**Searching crystals of space group P6mm for a given maximum zone-centre phonon frequency without LO shift**

Problem: 9 crystals of space group P6mm are candidates for a maximum zone-centre phonon frequency without LO shift of 402.17 cm⁻¹, within 8.00 cm⁻¹. We calculate them one by one with PET-OMat-S in UPET 0.3.1.

Start from mean nearest-neighbour distance, known for each candidate from earlier calculations.

```
candidate,mean nearest-neighbour distance (Å)
HfCo6SiGe5,2.44
YHf3Mn3Ge6,2.61
ZrCo6SiGe5,2.44
Ni2HgSn,2.63
Sr2Zn5Ag5,2.80
YTa3Mn3Ge6,2.60
YV3Mn3Ge6,2.57
TiCo6Si3Ge3,2.38
VCo6Si3Ge3,2.38
```

Guide: in earlier results for crystals of space group P6mm, the maximum zone-centre phonon frequency without LO shift is mostly lower where the mean nearest-neighbour distance is larger.

We start with VCo6Si3Ge3: 451.61 cm⁻¹. Too high, so the next pick has a larger mean nearest-neighbour distance: ZrCo6SiGe5, 2.44 Å, giving 404.10 cm⁻¹. The search ends here: this crystal is the one sought, after two runs.